For ScNbC2 (R-3m), we look for the biaxial strain in the (0001) plane giving a density of 5.539 g/cm³, accepting results within 0.008 g/cm³. The calculations use MACE-MPA-0 in MACE. Only the settings -1, -0.5, 0, +0.5 and +1 % are available for runs in this workflow.

Starting at 0 % gives a value of 5.615 g/cm³. At this point the result is too high. It is known that stretching a crystal usually lowers its density, so the search moves to +1 %, obtaining 5.537 g/cm³. This lies within the tolerance, so the search ends.